Finding the share of Cd replaced by Zn that gives CdSeO3 (Pnma) the wanted volume per atom

Using PBEsol in Quantum ESPRESSO, we looked for the share of Cd replaced by Zn at which the volume per atom of CdSeO3 (Pnma) comes to 11.5 Å³, allowing a deviation of 0.1 Å³. Calculations are available only at 0, 25, 50, 75 and 100 %, so the answer is limited to these settings.

The search began at 0 %, where the value is 13.5 Å³.

With the first run at an extreme setting giving too high a value, there was only one way to go, and 50 % was run next, giving 12.3 Å³.

The last two runs, joined by a straight line, suggest roughly 83 %, and the nearest setting we could use, 75 %, yields 11.8 Å³.

A straight line through the last two runs reaches the target at about 90 %. The nearest available setting is 100 %, which gives 11.3 Å³.

No setting meets the tolerance. The target of 11.5 Å³ lies between the results at the neighbouring settings 75 % and 100 %, but neither is close enough. The nearest is 100 %, with 11.3 Å³, and a straight line between the two results reaches the target at about 90 %.